# Search over strain along [001] under uniaxial stress for a chosen volume per atom of GaIn3Te4 (I422)

The volume per atom of GaIn3Te4 (I422) was to be brought to 29.050 Å³, within 0.010 Å³, by choosing the strain along [001] under uniaxial stress. Each run used PBEsol in GPAW 26.7.0. Runs were possible only at -2.4, -1.6, -0.8 and 0 %.

The search started at 0 %, which gave 29.149 Å³. It is known that stretching a crystal usually gives it more volume. Because the current value was too high, -0.8 % was chosen next. It gave 29.055 Å³. As this lay within the tolerance, the search stopped here, having used two runs.